### Selecting from crystals that contain oxygen by band gap

We search among 13 crystals that contain oxygen for one with a band gap of 3.96 eV within 0.20 eV, computing one candidate after the other with HSE06@PBE in GPAW 26.7.0. All structures were relaxed with r2SCAN before these calculations.

The table below lists the known mean atomic mass of each candidate.

| candidate | structure | mean atomic mass (u) |
|---|---|---|
| SiGeO4 | Cc | 27 |
| SrO2 | I4/mmm | 40 |
| SiO2 | Fd-3m | 20 |
| HfGeSO2 | P4/mmm | 63 |
| YHfNO2 | Pmma | 63 |
| AlInO3 | P6_3/mmc | 38 |
| NaTaO3 | Amm2 | 50 |
| BaSrO4 | P4/mmm | 48 |
| La2B4BrClO8 | P1 | 35 |
| Ba3Nb2O8 | R-3m | 56 |
| KHf2BiO6 | Amm2 | 70 |
| Ge3SnO8 | P2/m | 39 |
| HfSnO4 | P2_1/m | 60 |

We let earlier results guide the choice: for crystals that contain oxygen, the band gap is mostly smaller where the mean atomic mass is higher.

We start with SiO2, which gives 7.21 eV. We need a higher mean atomic mass and take BaSrO4, with 48 u. It returns 4.27 eV. A linear estimate from the last two results suggests a mean atomic mass of roughly 51 u. The closest remaining candidate is NaTaO3 (50 u), which yields 4.15 eV. The result satisfies the target 3.96 eV, so the search ends here. It takes three runs.